# Finding the biaxial strain in the (0001) plane that gives Cd3TeSe2 (P3m1) a desired volume per atom

Using CP2K with LDA, we looked for the biaxial strain in the (0001) plane at which Cd3TeSe2 (P3m1) attains a volume per atom of 29.5 Å³, accepting results within 0.1 Å³. Runs are available at 0, +1, +2 and +3 % and at no other settings.

Our first calculation was done at +3 %. It yields 30.4 Å³. The value so far is too high. Since stretching a crystal usually gives it more volume, the next run moved to +2 %, which gave 30.1 Å³.

A straight line through the last two runs reaches the target at about 0.0 %. The nearest available setting is 0 %, which gives 29.5 Å³. This is close enough to 29.5 Å³ to satisfy the tolerance, and the search stops at this point.